Target: a transverse speed of sound of 5.1 km/s, within 0.1 km/s, among 10 crystals that contain aluminium. Candidates were calculated one by one with MACE-MPA-0 in MACE.

For each candidate, the mean nearest-neighbour distance from earlier calculations is as follows:

| candidate | mean nearest-neighbour distance (Å) |
|---|---|
| YSc2AlN4 (R-3m) | 2.24 |
| BaSrAl7Ga (Cm) | 2.81 |
| AlGa3SbAs3 (P3m1) | 2.51 |
| AlN (zinc blende) | 1.91 |
| Al2SiO5 (Cmcm) | 1.79 |
| Al2CuAg (P4/mmm) | 2.66 |
| TaNbAl2O8 (P2) | 1.92 |
| Al3CoNiCu (P3m1) | 2.47 |
| AlGa3Sb3As (R3m) | 2.61 |
| LuScAl2O6 (P-3m1) | 1.93 |

Going by earlier results for crystals that contain aluminium, candidates with a larger mean nearest-neighbour distance should mostly have a lower transverse speed of sound, so the choice is made on that basis. We began with BaSrAl7Ga, which gives 2.9 km/s. The value is too low, so the next candidate, YSc2AlN4, has a smaller mean nearest-neighbour distance (2.24 Å). It yields 5.1 km/s. That identifies the crystal sought, and no further candidates are needed.